# Crystals of three elements: selection by formation energy

Which of 11 crystals of three elements has a formation energy of −2.524 eV/atom, within 0.080 eV/atom? The formation energy is calculated for one candidate at a time with PBEsol in Quantum ESPRESSO 7.5.

The mean nearest-neighbour distance of each candidate is known from earlier calculations and is listed below.

<table>
<tr><th>candidate</th><th>structure</th><th>mean nearest-neighbour distance (Å)</th></tr>
<tr><td>MnNiPt</td><td>P3m1</td><td>2.5126</td></tr>
<tr><td>Mn3Zn4Ag</td><td>Cmmm</td><td>2.6005</td></tr>
<tr><td>PbZrO3</td><td>I4/m</td><td>2.0232</td></tr>
<tr><td>RbOs2Se6</td><td>Fd-3m</td><td>2.5725</td></tr>
<tr><td>RuTeS</td><td>Cm</td><td>2.4042</td></tr>
<tr><td>Ta3V2C5</td><td>Immm</td><td>2.1505</td></tr>
<tr><td>Ni2AgSn</td><td>F-43m</td><td>2.6508</td></tr>
<tr><td>ZrTi2N3</td><td>I4/mmm</td><td>2.0857</td></tr>
<tr><td>NbV4Si3</td><td>I4/mcm</td><td>2.4374</td></tr>
<tr><td>Zn3Se2S</td><td>P3m1</td><td>2.3748</td></tr>
<tr><td>Al2SbP</td><td>P3m1</td><td>2.4488</td></tr>
</table>

The choice is guided by earlier results for crystals of three elements, in which a larger mean nearest-neighbour distance is mostly accompanied by a higher formation energy.

1. The search begins with Mn3Zn4Ag, which gives 0.088 eV/atom.
2. The value lies above the target, so PbZrO3, whose mean nearest-neighbour distance of 2.0232 Å is smaller, is calculated next, giving −2.497 eV/atom.

With the target of −2.524 eV/atom met within the tolerance, the search ends here, after two runs, with this crystal.